Which strain along [111] under uniaxial stress gives AlAs (zinc blende) a mean nearest-neighbour distance of 2.4559 Å, within 0.0007 Å? We answer this with PBEsol calculations in GPAW 26.7.0. Runs are available at -1, -0.5, 0, +0.5 and +1 % and at no other setting, so the answer must be one of these.

At 0 %, our first run yields 2.4616 Å. The value so far is too high. Since stretching a crystal usually moves its atoms apart, we move to -0.5 %, which gives 2.4555 Å. After two runs, -0.5 % gives 2.4555 Å, which meets the target.